Which of 12 crystals that contain hafnium has an elastic constant C11 of 641.9 GPa, within 20.0 GPa? We calculated the elastic constant C11 with LDA in SIESTA, one candidate at a time. Earlier calculations give the volume per atom of every candidate. These values are listed below.

```
candidate         structure  volume per atom (Å³)
HfZn3            Cu3Au type                14.804
HfPtSi         half-Heusler                17.993
SrHfO3     cubic perovskite                13.405
HfSnSe3S               P3m1                23.076
HfO2                 rutile                12.063
HfAlCu2             Heusler                13.950
HfTiS4                P-3m1                19.020
Zr3HfN4               Pm-3m                11.560
HfTaSi2              P4/mmm                17.083
HfMoS4                P-6m2                18.401
HfWN2                 P-6m2                10.570
HfMnIrGe              F-43m                14.121
```

For crystals that contain hafnium, earlier results show that the elastic constant C11 is mostly lower where the volume per atom is larger. The search made use of this.

The first candidate is HfMnIrGe. Its elastic constant C11 is 360.7 GPa. The result falls short of the target. HfWN2, with its smaller volume per atom of 10.570 Å³, gives 630.4 GPa. It is therefore the crystal we were looking for. The search took two runs.